For Ni (hcp), I want the thickness of a film with (10-10) faces that puts the mean nearest-neighbour distance at 2.41 Å, within 0.01 Å. The runs use CHGNet 0.3.0 in the chgnet package. I can give results for 4.3, 8.6, 12.9 and 17.2 Å only, since these are the settings at which runs are possible.

The run at 17.2 Å comes first and gives 2.46 Å. At the extreme setting used first, the computed value is too high. The remaining settings lie on a single side, and 12.9 Å is taken next. It gives 2.45 Å. That moved in the right direction but fell short, so the next run is at 8.6 Å, further on, with 2.44 Å. The direction was right, the step too small. At 4.3 Å, further on, I get 2.41 Å. That is close enough to the target of 2.41 Å, and the search ends here.